Among 16 crystals of four elements, I want one whose transverse speed of sound is 4.7 km/s, within 0.1 km/s. I run PBEsol in the unnamed plane-wave code, one candidate after another. The mean atomic mass is known in advance for all candidates:

| candidate | structure | mean atomic mass (u) |
|---|---|---|
| Al5Ga3As4P4 | Cm | 48.0 |
| SrCuAgGe2 | I-4m2 | 80.9 |
| TiNbPC | P4/mmm | 45.9 |
| MgZn4S2O3 | Cm | 39.8 |
| NbAlWC | P-6m2 | 78.9 |
| NiCuPdSn | Pmmm | 86.8 |
| Al3NiPtIr | P4mm | 87.8 |
| Li3AlGa2O6 | C2/m | 23.6 |
| Cd4Te2SeS | P2/m | 102.0 |
| Mg2ZnHgS4 | I-42m | 55.4 |
| ScAlInN3 | P-3m1 | 38.1 |
| ZrTaNb2N4 | P-6m2 | 64.3 |
| Zn4CdTeSe4 | Imm2 | 81.7 |
| YSc2In2N5 | R3m | 47.8 |
| HfTi3CN3 | P4mm | 47.0 |
| Cs2InCuO2 | C2/m | 79.4 |

I rely on a trend seen in earlier results for crystals of four elements: a higher mean atomic mass usually means a lower transverse speed of sound. First candidate: SrCuAgGe2. Result: 2.4 km/s. Below target. The next choice is ScAlInN3, with a lower mean atomic mass of 38.1 u, giving 4.8 km/s. That is the crystal sought. I needed two runs to find it.